The question is at which biaxial strain in the (001) plane the maximum atomic spin moment of Fe2Co2N (P4/mmm) reaches 2.40 μB, within 0.01 μB. It is answered by PBE calculations in VASP 6.6.1. Only the settings -1.6, -0.8, 0, +0.8 and +1.6 % can be used for the runs.

A starting run at −1.6 % yields 2.28 μB. Too low a value was returned by the first run, made at an extreme setting. This left settings on a single side, of which −0.8 % was taken next. It gave 2.33 μB. The linear estimate from the last two runs is about +0.32 %. At 0 %, the closest setting available, 2.37 μB is obtained. The last two runs are joined by a straight line, which meets the target at about +0.60 %. The nearest setting, +0.8 %, gives 2.41 μB. The target of 2.40 μB is met at +0.8 %, with 2.41 μB. Four runs were needed.